**Hf4C3N (R-3m): reaching a set mean nearest-neighbour distance by adjusting biaxial strain in the (11-20) plane**

This part concerns Hf4C3N (R-3m). Using PBEsol calculations in VASP, I search for the biaxial strain in the (11-20) plane at which its mean nearest-neighbour distance is 2.2758 Å, give or take 0.0030 Å. Runs are possible only at -2.4, -1.2, 0, +1.2 and +2.4 %, so the answer has to come from these settings.

At 0 % I get 2.2675 Å.

The value so far was too low. Since stretching a crystal usually moves its atoms apart, I moved to +2.4 %, on the side this points to, and obtained 2.2827 Å.

Fitting a line to the last two runs puts the target at about +1.3 %, so I went to +1.2 % as the nearest setting. It gives 2.2747 Å.

That is close enough to the target of 2.2758 Å, and the search ends here.